We search among 10 films with (100) faces for one with an electron affinity of 4.010 eV within 0.100 eV, computing one candidate at a time with HSE06 in the unnamed code. The crystal structures stem from an earlier relaxation with r2SCAN.

For each candidate, the band gap is known from earlier calculations. The table lists these values.

| candidate | crystal structure | film | band gap (eV) |
|---|---|---|---|
| ZnHg2TeS2(100) | Imm2 | 8.6 Å | 2.0 |
| HfGeSe(100) | P4/nmm | 7.4 Å | 0.2 |
| In2AgAsSe2(100) | I-4m2 | 8.5 Å | 0.5 |
| Ga2AgAsSe2(100) | I-4m2 | 4.0 Å | 0.9 |
| Ag2S3(100) | Fdd2 | 9.0 Å | 1.6 |
| ZrTiO4(100) | Pmma | 7.8 Å | 4.0 |
| Li2MgZrO4(100) | I-4m2 | 10.5 Å | 4.7 |
| KLaTiO4(100) | P4/nmm | 7.6 Å | 4.4 |
| BaSrCa2Sb2O(100) | I4mm | 4.8 Å | 1.1 |
| La2SbTe3(100) | P4/nmm | 8.8 Å | 0.6 |

Among films with (100) faces, a larger band gap has mostly gone together with a smaller electron affinity in earlier results, and the search makes use of this.

We begin with In2AgAsSe2(100) and find 4.500 eV.

To lower the result, we pick BaSrCa2Sb2O(100), whose band gap is larger at 1.1 eV. The calculation gives 1.500 eV.

From a linear estimate through the last two points, the target lies at a band gap of about 0.6 eV. La2SbTe3(100), at 0.6 eV, comes closest and returns 4.289 eV.

Drawing a straight line through the last two results, we expect the target at a band gap of about 0.7 eV. The nearest candidate left is Ga2AgAsSe2(100) (0.9 eV), which yields 3.922 eV.

The value meets the target of 4.010 eV within the tolerance, so this crystal is the one we want.